# Adjusting pressure to reach a chosen lattice parameter a in Ga3Sb2P (P3m1)

Here the pressure is varied until the calculated lattice parameter a of Ga3Sb2P (P3m1) lies within 0.01 Å of 4.20 Å. All runs use PBE+rVV10L in VASP. No runs can be made between the listed settings, which are 0, 1.5, 3 and 4.5 GPa.

The initial run is made at 3 GPa and returns 4.12 Å. The value obtained so far is too low. Because pressure usually shortens the lattice parameters, the search moves to 1.5 GPa, which gives 4.16 Å. A linear estimate based on the last two runs gives about 0.0 GPa, and the run at the nearest available setting, 0 GPa, results in 4.20 Å. With this, the target of 4.20 Å is met within the tolerance, and no further runs are needed.